Among 12 lead-doped crystals, we look for a change in volume per atom of 4.280 %. A deviation of up to 0.200 % is accepted. Candidates are calculated one by one with MACE-MPA-0+D3(BJ), using MACE.

The table lists the distance to the site's neighbours for each candidate. These values come from earlier calculations.

```
candidate   crystal structure                      defect  mean distance to neighbours (Å)
NaLiNb2O6                  R3  Pb-doped, cell of 40 atoms                           2.5278
AlGa2In3P6                 Cm  Pb-doped, cell of 36 atoms                           2.7008
AlGa3O6                    R3  Pb-doped, cell of 40 atoms                           2.1740
GaS                      R-3m  Pb-doped, cell of 28 atoms                           2.6322
ZnGa2O4                spinel  Pb-doped, cell of 28 atoms                           2.2125
In6Te3Se2S               P3m1  Pb-doped, cell of 48 atoms                           2.8123
Al2In3As5                 R3m  Pb-doped, cell of 40 atoms                           2.7174
GaInN2                   R-3m  Pb-doped, cell of 28 atoms                           2.4417
LaYAl2O6                  R32  Pb-doped, cell of 40 atoms                           2.1412
BaSr2P2O8                R-3m  Pb-doped, cell of 26 atoms                           2.7530
Na3ClO                  Pm-3m  Pb-doped, cell of 40 atoms                           2.3700
GaInO3                    R32  Pb-doped, cell of 40 atoms                           2.2303
```

Among lead-doped crystals, earlier results link distance to the site's neighbours and change in volume per atom: those with a larger distance to the site's neighbours mostly have a smaller change in volume per atom. This helps us pick. First candidate: Pb-doped Al2In3As5. Result: 0.766 %. Below the target. Next candidate: Pb-doped AlGa3O6, with a smaller distance to the site's neighbours of 2.1740 Å. Result: 4.438 %. This is the crystal we wanted. It took two runs.